# What biaxial strain in the (0001) plane gives Pd (P6_3/mmc) the density we want?

The question here is which biaxial strain in the (0001) plane brings the density of Pd (P6_3/mmc) to 11.058 g/cm³, within 0.008 g/cm³. We answer it with GFN1-xTB calculations in tblite. The choice is limited to the settings that can actually be calculated, namely 0, +1, +2 and +3 %.

To begin with, a run at 0 % gives 11.155 g/cm³.

The value so far is too high. Since stretching a crystal usually lowers its density, the next setting to try is +2 %, which gives 11.058 g/cm³. That is close enough, and the search ends.